In this search, the setting that changes is the number of layers, and the goal is a band gap of 1.816 eV for Ge2SeS (Pmc2_1), within 0.030 eV. All runs use LAK in VASP 6.6.1. Before these calculations, each structure was relaxed with another method, rVV10. The calculations can only be carried out at a fixed set of settings, namely 1, 2, 3 and 4 layers.

A first calculation at 3 layers yields 1.421 eV.
This falls short of the target. One result alone cannot tell us the direction to go, so we try 2 layers next and get 1.592 eV.
That was a move in the right direction, though it fell short. Going further, to 1 layer, gives 1.826 eV.
With this, the target of 1.816 eV is met within the tolerance, and no further runs are needed.